**Finding the biaxial strain in the (0001) plane that gives MgZnO2 (R3m) a chosen longitudinal speed of sound**

We look for the biaxial strain in the (0001) plane at which MgZnO2 (R3m) has a longitudinal speed of sound of 6.69 km/s. A result within 0.01 km/s of this counts as a match. All runs use PBEsol in Quantum ESPRESSO. To answer this, we work with a short list of settings: -0.75, 0, +0.75 and +1.5 %. No other settings can be used for the runs.

The first run, at 0 %, gives 6.65 km/s. So far the value is too low. To learn which way to move, we need a second point, and we take it at +0.75 %. The result is 6.60 km/s. If we draw a straight line through the last two results, it meets the target at roughly −0.60 %. We take the closest available setting, −0.75 %, and get 6.69 km/s. We have reached 6.69 km/s within the tolerance, and the search ends here.

Here is a summary of each run in this example, in the same order as they were carried out.

```
strain (%)	longitudinal speed of sound (km/s)
0	6.65
0.75	6.60
-0.75	6.69
```